This section searches 9 crystals that contain calcium for a maximum zone-centre phonon frequency without LO shift of 758 cm⁻¹ within 20 cm⁻¹. Each candidate is calculated in turn with MACE-MPA-0 in MACE.

For each candidate, the volume per atom is already known from earlier calculations:

```
candidate   structure  volume per atom (Å³)
CaHf2PbO6        Amm2                 13.94
CaClF          P4/nmm                 17.41
Ca2MgS3          Immm                 21.55
CaLiZn2         F-43m                 18.90
BaCaZr2O6        Cmcm                 14.49
SrCaSn2O6       Fm-3m                 13.67
CaAg2O2      I4_1/amd                 16.12
Ba3CaNb2O9   P6_3/mmc                 16.19
BaCaGa4          Pmmm                 26.33
```

The choice follows a trend from earlier results for crystals that contain calcium: where the volume per atom is larger, the maximum zone-centre phonon frequency without LO shift is mostly lower.

1. We calculate BaCaZr2O6 first and obtain 734 cm⁻¹.
2. This is too low, so we turn to a crystal with a smaller volume per atom: CaHf2PbO6, with 13.94 Å³, which gives 748 cm⁻¹.

This crystal meets the target of 758 cm⁻¹, and the search stops.